Which of these 8 films with (010) faces has an ionisation energy of 4.811 eV, within 0.040 eV? We find out by calculating one candidate after another with PBEsol in GPAW. From earlier calculations, the band gap of each candidate is already known:

| candidate | crystal structure | film | band gap (eV) |
|---|---|---|---|
| Al3As2P(010) | Imm2 | 11.9 Å | 1.00 |
| Sn2S3(010) | Pnma | 7.6 Å | 1.62 |
| ZnCd3Se4(010) | Cm | 10.5 Å | 1.47 |
| Ge2SnTe3(010) | Cm | 6.4 Å | 0.48 |
| BiSbTe2Se(010) | Cm | 4.2 Å | 1.16 |
| AgBiO2(010) | C2/m | 5.3 Å | 1.30 |
| AlInP2(010) | Cm | 4.0 Å | 2.06 |
| Bi4Te3S3(010) | Cm | 4.2 Å | 1.37 |

In earlier results for films with (010) faces, band gap and ionisation energy mostly rise together: a larger band gap, a higher ionisation energy. That tells us where to look. AlInP2(010) first. Its ionisation energy is 5.814 eV. Too high, so we go to a smaller band gap: BiSbTe2Se(010) (1.16 eV), which gives 4.827 eV. So this is the crystal we were looking for.